The lattice parameter a of GaInP2 (P-4m2) is to be brought to 4.03 Å, within 0.01 Å, by choosing the share of P replaced by As. PET-OMAD-S calculations in UPET are used. Runs can be made at 0, 25, 50, 75 and 100 % only.

At 75 %, the first result is 4.11 Å.

The result is too high. A second run at 25 % shows the direction. It gives 4.03 Å.

This is close enough to the target. The search took two runs in all.